# Tuning the lattice parameter a of Y3ScO6 (R3) by share of Y replaced by La

At which share of Y replaced by La does the lattice parameter a of Y3ScO6 (R3) come to 6.0040 Å, within 0.0200 Å? I used AM05 calculations in SIESTA to find out. The answer has to come from runs at 0, 33.3, 66.7 and 100 %, as I cannot run at any other setting.

The first run, at 66.7 %, gives 5.8727 Å.

The value is too low. With a single run the direction is not yet clear, so I tried 33.3 % next, which gives 5.7856 Å.

The step took the result away from the target, so I tried 100 % instead, which gives 6.0000 Å.

With this result the search is finished, after three runs in total.